**Selection by effective electron mass from crystals of space group Amm2**

This entry searches 9 crystals of space group Amm2 for an effective electron mass of 1.410 mₑ within 0.040 mₑ, calculating one candidate at a time by r2SCAN in GPAW 26.7.0. Earlier calculations give the following values of minimum direct gap for the candidates.

```json
[
  {"candidate": "VIn2PO8", "minimum direct gap (eV)": 3.740},
  {"candidate": "KLaHf2O6", "minimum direct gap (eV)": 4.314},
  {"candidate": "CuAgC4N6", "minimum direct gap (eV)": 2.658},
  {"candidate": "Zn3CdSeS3", "minimum direct gap (eV)": 1.592},
  {"candidate": "KLaZr2O6", "minimum direct gap (eV)": 4.027},
  {"candidate": "Zr3SiO8", "minimum direct gap (eV)": 4.116},
  {"candidate": "KScZr2O6", "minimum direct gap (eV)": 4.188},
  {"candidate": "PbZrO3", "minimum direct gap (eV)": 3.323},
  {"candidate": "ZrTiPb2O6", "minimum direct gap (eV)": 3.115}
]
```

For crystals of space group Amm2, earlier results show that a larger effective electron mass mostly comes with a larger minimum direct gap. This guides my choice among the candidates.

CuAgC4N6 comes first and gives 0.409 mₑ. Since the result lies below the target, I choose a candidate with a larger minimum direct gap. It is KScZr2O6 (4.188 eV), and the result is 1.631 mₑ. Drawing a straight line through the two latest results, I expect the target at a minimum direct gap of roughly 3.911 eV. Among those left, KLaZr2O6, at 4.027 eV, is nearest, and I obtain 0.708 mₑ. The result stays under the target, so the next candidate should have a larger minimum direct gap. For Zr3SiO8, with 4.116 eV, I get 1.383 mₑ. The search is complete after four runs, since this is the crystal sought.